This entry finds the biaxial strain in the (001) plane at which the Fermi velocity of TiNiSi2 (P4/mmm) reaches 4.309 ×10⁵ m/s, within 0.005 ×10⁵ m/s. Calculations with LDA in SIESTA supply each value. Runs are possible at -3, -1.5, 0, +1.5 and +3 % only.

At +1.5 %, the first calculation gives 4.299 ×10⁵ m/s.

The value is too low, and a single run gives no direction, so the next run uses -1.5 %. It yields 4.158 ×10⁵ m/s.

The step went the wrong way, so the run at +3 %, on the other side, follows and gives 4.323 ×10⁵ m/s.

Between the neighbouring settings +1.5 % and +3 % the result passes 4.309 ×10⁵ m/s, yet neither setting reaches the tolerance. The search reports +1.5 % as the closest, with 4.299 ×10⁵ m/s, and estimates from a straight line that the target lies at about +2.1 %.